Finding the pressure that gives B13N2 (R-3m) the wanted volume per atom

To find at which pressure the volume per atom of B13N2 (R-3m) comes to 6.77 Å³, within 0.02 Å³, we ran calculations with r2SCAN in VASP. The available settings are limited to 0, 4, 8 and 16 GPa, and no runs are possible between or beyond them.

A first run at 0 GPa gives 7.16 Å³. The value so far is too high. Since pressure lowers the volume per atom, the next run moves to 8 GPa, which gives 6.95 Å³. A linear estimate from the last two runs puts the target at about 14.9 GPa. We run the nearest available setting, 16 GPa, and get 6.76 Å³. That is within the accepted range of the target, so the search finishes here.